The task was to find the biaxial strain in its plane that brought the maximum zone-centre phonon frequency without LO shift of In2SeS (single layer) to 262.5 cm⁻¹, within 1.0 cm⁻¹. Each run was a SevenNet-0 calculation done in SevenNet 0.13.0. We restricted ourselves to -2, -1, 0, +1 and +2 %, because no calculations could be carried out at any other setting.

We began with a run at 0 %, which gave 268.7 cm⁻¹.

The value was above the target, but a single run did not show the direction to move in. We tried +2 % next and got 255.9 cm⁻¹.

Using a linear estimate from the last two runs, we expected the target at about +1.0 %. The run at +1 %, the nearest available setting, gave 262.8 cm⁻¹.

Since this was close enough to the target of 262.5 cm⁻¹, no further runs were needed.